# InN (wurtzite): finding the pressure that gives the wanted density

At what pressure does the density of InN (wurtzite) reach 6.947 g/cm³, within 0.010 g/cm³? We answer this with PET-MAD-S 1.6 calculations in UPET. Keep the available settings in mind. They are 0, 1.5, 3 and 4.5 GPa, and nothing in between.

Our first setting is 0 GPa. It gives 6.880 g/cm³. With the value too low, we look to what we know: pressure raises the density. This points to 3 GPa, which gives 7.024 g/cm³.

From the last two runs, a linear estimate puts the target at about 1.4 GPa. We take 1.5 GPa, the closest available. It gives 6.953 g/cm³. That falls within the tolerance. We are done after three runs.